Target mean nearest-neighbour distance of TaNbAl6 (Cmmm): scan over biaxial strain in the (010) plane

Calculations with PBEsol in VASP were run for TaNbAl6 (Cmmm) to find the biaxial strain in the (010) plane giving a mean nearest-neighbour distance of 2.66 Å, within 0.01 Å. Runs were limited to -2.25, -1.5, -0.75 and 0 %, and the answer was sought among these settings only.

Starting at 0 %, the calculation returned 2.70 Å. The value at that point was too high. Since stretching a crystal usually moves its atoms apart, the next run used −1.5 %, which gave 2.66 Å. This was close enough to the target, and we stopped the search at that point.